### Selecting a crystal from the crystals that contain oxygen by its minimum direct gap

Calculations with GPAW at the PBE level were carried out candidate by candidate to find which of 9 crystals that contain oxygen has a minimum direct gap of 1.6 eV within 0.1 eV. The formation energy of each candidate is known from earlier calculations and is listed in the following table.

```
candidate  structure  formation energy (eV/atom)
ZrTiO4            Pc                     −3.2165
Na2SO           P31m                     −1.0050
CaNbAsO6        P312                     −2.2351
CaTiO3          P4mm                     −3.0809
Si3GeO8          R3m                     −2.3473
TiSnPb2O6      Fm-3m                     −1.7992
HfSnO4        P2_1/c                     −2.5137
InBiSO2         I4mm                     −0.9079
HfGe2SnO8        I-4                     −2.0168
```

Since earlier results for crystals that contain oxygen show that a higher formation energy mostly goes with a smaller minimum direct gap, the candidates are chosen with this in mind. We began with CaTiO3, whose minimum direct gap comes out as 3.0 eV. With the result above the target, we turned to HfGe2SnO8, whose formation energy of −2.0168 eV/atom is higher, and found 2.1 eV. As the result is too high, TiSnPb2O6 was taken next because of its higher formation energy, −1.7992 eV/atom, and it gives 2.5 eV. For TiSnPb2O6, the result moved away from the target rather than toward it, indicating that more than the formation energy is at play. Being too high, this led us to a candidate with a higher formation energy, namely Na2SO (−1.0050 eV/atom), for which the calculation gives 1.6 eV. This matches the target of 1.6 eV within the tolerance, so this crystal is the one in question.